## Selection among crystals with the wurtzite structure by lattice parameter c

Which of 11 crystals with the wurtzite structure has a lattice parameter c of 7.06 Å, within 0.08 Å, is determined by calculating the lattice parameter c of one candidate at a time with MACE-MPA-0+D3(BJ) in MACE 0.3.16. The mean atomic mass of each candidate is already known and is listed below.

```
candidate  mean atomic mass (u)
InN                          64
CuI                          95
BN                           12
BP                           21
BAs                          43
AuI                         162
CdS                          72
MgTe                         76
CdSe                         96
GaP                          50
AlSb                         74
```

Within crystals with the wurtzite structure, earlier results associate a higher mean atomic mass mostly with a larger lattice parameter c, which guides the choice.

The first candidate is AuI, with a calculated lattice parameter c of 7.17 Å. Since the value exceeds the target, the search moves to a lower mean atomic mass and takes CuI (95 u). Its result is 6.97 Å. This is below the target, so a crystal with a higher mean atomic mass is taken next: CdSe, with a mean atomic mass of 96 u. It gives 7.09 Å. This lies within the tolerance, which identifies this crystal as the one sought.